### Tuning the mean nearest-neighbour distance of BPO4 (I-4) through the pressure

This search seeks the pressure for which the mean nearest-neighbour distance of BPO4 (I-4) equals 1.480 Å within 0.001 Å. All runs are rVV10 calculations in VASP. Only the settings 0, 4, 8 and 16 GPa are available for calculation.

The search starts at 0 GPa, which gives 1.489 Å.

The search has so far given a value that is too high. We used the fact that pressure usually brings the atoms closer together to choose the next setting. That setting is 8 GPa. The result is 1.480 Å. This result matches the target of 1.480 Å within the tolerance. The search ends here, after two runs.